For CoSi2 (fluorite), I need the share of Co replaced by Ni that brings the bulk modulus to 194 GPa, within 2 GPa. The runs use PET-OMAD-S in UPET. Runs are possible at 0, 25, 50, 75 and 100 % only.

The first run, at 50 %, gives 172 GPa.
Too low, direction unknown. I try 25 % and get 183 GPa.
Closer, not there yet. I continue to 0 % and get 195 GPa.
That is within the tolerance, so I stop here.

The runs described above, in the order they were made:

\begin{tabular}{lr}
\hline
share replaced (\%) & bulk modulus (GPa) \\
\hline
50 & 172 \\
25 & 183 \\
0 & 195 \\
\hline
\end{tabular}